For TiWO5 (Pmn2_1), we search for the biaxial strain in the (100) plane that gives a strain normal to the plane of −0.9 % within 0.1 %. The runs use PBE in VASP. Calculations are available only at -1.5, -0.75, +0.75 and +1.5 %.

A first run at +0.75 % yields −0.4 %. So far the value is too high. The next setting is +1.5 %, chosen because a crystal that is stretched in a plane usually gets thinner across it. It gives −0.8 %. This meets the target of −0.9 %: at +1.5 %, the value is −0.8 %. The search took two runs.